Which of 12 films that contain tellurium has an ionisation energy of 4.876 eV, within 0.040 eV? The ionisation energy is calculated with MS2 in VASP, one candidate at a time. All structures entered the calculations already relaxed, the relaxation having been done with PBE.

Each candidate's band gap is known from earlier work of this kind and is shown in the following table.

| candidate | crystal structure | film | band gap (eV) |
|---|---|---|---|
| TeO2(010) | P2_12_12_1 | 10.2 Å | 3.03 |
| NaAuTe(11-20) | P6_3/mmc | 7.1 Å | 1.69 |
| Cd2TeSe(11-20) | P3m1 | 6.8 Å | 1.91 |
| Cd3TeSe2(110) | – | 13 Å, Te at the surface | 1.10 |
| GeTe(11-20) | R3m | 8.5 Å | 0.70 |
| CdTe(110) | zinc blende | 11.7 Å | 1.49 |
| Ge2TeS(010) | Cm | 4.0 Å | 1.17 |
| NaScTeS(11-20) | R3m | 6.0 Å | 1.27 |
| Ge3TeSeS(010) | Cm | 10.0 Å | 0.75 |
| MgTe(10-10) | NiAs type | 18.3 Å | 1.40 |
| MgZnCd2Te4(010) | Cm | 11.5 Å | 1.85 |
| GeSnTeSe(11-20) | R3m | 8.5 Å | 0.79 |

Earlier results for films that contain tellurium show that those with a larger band gap mostly also have a higher ionisation energy, and this guides the choice among the candidates. Calculated first, Ge2TeS(010) has an ionisation energy of 5.193 eV. With the value above the target, GeTe(11-20) is chosen for its smaller band gap of 0.70 eV. Its result is 4.872 eV. That matches the target of 4.876 eV, so this crystal is the one being looked for.